**Searching crystals of space group P-3m1 that contain aluminium for a given product of resistivity and mean free path**

Which of 9 crystals of space group P-3m1 that contain aluminium has a product of resistivity and mean free path of 12.602 ×10⁻¹⁶ Ω m², within 0.300 ×10⁻¹⁶ Ω m²? I calculate the product of resistivity and mean free path with PBE in VASP, one candidate at a time.

The following table lists the volume per atom for every candidate, as known from earlier calculations.

| candidate | volume per atom (Å³) |
|---|---|
| TiAl2Ru3 | 13.91 |
| Al3Pt2 | 16.29 |
| Al3Ni2Rh | 12.69 |
| Al3Pd2 | 16.26 |
| LaAl2Ga2 | 23.18 |
| Al3Ni2 | 13.88 |
| Be2AlNi3 | 10.10 |
| Al3CoRu2 | 12.97 |
| Al2CuRu3 | 13.38 |

Within crystals of space group P-3m1 that contain aluminium, the earlier data show that a larger volume per atom usually means a larger product of resistivity and mean free path. This guides which crystal I look at next.

I begin the search with Al3CoRu2 and obtain a product of resistivity and mean free path of 8.942 ×10⁻¹⁶ Ω m². Too low, so the next candidate should have a larger volume per atom. I pick Al3Pt2, with 16.29 Å³, which gives 17.137 ×10⁻¹⁶ Ω m². If I draw a straight line through the last two results, the target falls at a volume per atom of about 14.45 Å³. The closest remaining candidate is TiAl2Ru3, at 13.91 Å³, and it yields 10.768 ×10⁻¹⁶ Ω m². That is too low, so I turn to a crystal with a larger volume per atom: Al3Pd2, whose volume per atom is 16.26 Å³. It gives 14.163 ×10⁻¹⁶ Ω m². If the results so far and the search rule are right, the wanted crystal has a volume per atom between 13.91 Å³ and 16.26 Å³. I find no untried candidate in that range, so I end the search here. The closest I got was Al3Pd2, at 14.163 ×10⁻¹⁶ Ω m², against a target of 12.602 ×10⁻¹⁶ Ω m².